# Search among crystals that contain tin for a specified mean nearest-neighbour distance

A crystal with a mean nearest-neighbour distance of 2.5908 Å, within 0.0100 Å, was searched for among 11 crystals that contain tin. To this end, the mean nearest-neighbour distance was computed with VASP, using rev-vdW-DF2, for one candidate at a time.

The table below summarizes the mean atomic mass of the candidates, which was known prior to the search.

<table>
<tr><th>candidate</th><th>mean atomic mass (u)</th></tr>
<tr><td>GeSnSeS (Pm)</td><td>76</td></tr>
<tr><td>GeSnSb2Se5 (R3m)</td><td>92</td></tr>
<tr><td>Pt2Sn2SeS7 (P3m1)</td><td>78</td></tr>
<tr><td>GeSnI2O2 (P4mm)</td><td>80</td></tr>
<tr><td>SnS (P6_3mc)</td><td>75</td></tr>
<tr><td>SnPbSe3 (P3m1)</td><td>113</td></tr>
<tr><td>ReSnS4 (P-6m2)</td><td>72</td></tr>
<tr><td>PtSn4 (Ccce)</td><td>134</td></tr>
<tr><td>GeSnSe2S2 (P3m1)</td><td>69</td></tr>
<tr><td>CdSn3O4 (P3m1)</td><td>67</td></tr>
<tr><td>ReMoSn2Se8 (P3m1)</td><td>96</td></tr>
</table>

Among crystals that contain tin, a higher mean atomic mass has been found in earlier results to go mostly with a larger mean nearest-neighbour distance, and the selection was guided accordingly.

The search was started with GeSnSb2Se5, giving 2.7960 Å. The value being above the target, the next candidate was GeSnSe2S2, which has a lower mean atomic mass (69 u). It gave 2.5881 Å. This crystal is therefore the one that was sought, and the search was ended.